The task is to find the strain along [11-20] under uniaxial stress at which MgZnSe2 (P3m1) has a band gap of 1.47 eV, to within 0.01 eV. The calculations use PBE in the unnamed code. The choice of settings is limited to 0, +0.75, +1.5 and +2.25 %.

We start at +1.5 % and obtain 1.50 eV. This is too high, and one run does not show which way to go. A second run at +0.75 % gives 1.53 eV. The last two runs define a line that meets the target near +2.25 %. Running at +2.25 %, the nearest setting, gives 1.47 eV. The value is close enough to the target, so the search ends after three runs.